Adjusting pressure to reach a specified lattice parameter a in ZnNi2Ge (Heusler)

Target: a lattice parameter a of 5.773 Å (tolerance 0.004 Å) for ZnNi2Ge (Heusler), to be reached by adjusting the pressure. Method PET-OMat-S, code UPET 0.3.1. Only the settings 0, 1.5, 3 and 6 GPa are available for runs.

Run 1, at 0 GPa: 5.811 Å. Pressure usually shortens the lattice parameters. With the value too high, 1.5 GPa is the next setting, and it yields 5.791 Å. The last two results, joined by a straight line, reach the target at about 2.9 GPa. At 3 GPa, the nearest available setting, the result is 5.773 Å. This matches the target within tolerance. Three runs in total.